Looking for a maximum zone-centre phonon frequency without LO shift of 682 cm⁻¹ within 20 cm⁻¹ among 11 crystals of three elements, calculating one candidate at a time with PBEsol in VASP. For guidance, the mean atomic mass of each candidate, already known:

| candidate | structure | mean atomic mass (u) |
|---|---|---|
| Cd2AgAu | Heusler | 132.4 |
| CoCuO2 | R-3m | 38.6 |
| Ag4Cl3F | P4/mmm | 69.6 |
| LiNbS2 | P6_3/mmc | 41.0 |
| SnSiO4 | I4_1md | 35.1 |
| Ga2FeAu | P4/mmm | 98.1 |
| FeCo2Pt | P4/mmm | 92.2 |
| KCdSb | P4/nmm | 91.1 |
| LaScO3 | R-3c | 46.4 |
| GaIn2Sb3 | Imm2 | 110.8 |
| SrCaHg2 | Heusler | 132.2 |

Earlier work on crystals of three elements suggests a rule of thumb: where the mean atomic mass is higher, the maximum zone-centre phonon frequency without LO shift is mostly lower. We follow it here. Run 1 is Ag4Cl3F, and the maximum zone-centre phonon frequency without LO shift comes out as 275 cm⁻¹. That falls short. Trying a lower mean atomic mass with CoCuO2 (38.6 u) gives 689 cm⁻¹. So this crystal is the one the search was after. Done after two runs.